The aim is to find the pressure at which Sr2TaSnO6 (P4/mmm) reaches a lattice parameter c of 8.3944 Å, to within 0.0060 Å. We use PBE calculations, run in SIESTA. Calculations are only available at the following settings: 0, 1.5, 3 and 4.5 GPa.

We start at 4.5 GPa, which gives 8.2701 Å. With the value too low at this point, the physics helps: pressure usually shortens the lattice parameters. Following that, the next setting is 1.5 GPa, which gave 8.3503 Å. Following a straight line through the last two runs, the target falls at about −0.1 GPa. So the next run is at 0 GPa, the nearest available setting, giving 8.3919 Å. This meets the target of 8.3944 Å within the tolerance, so no further runs are needed.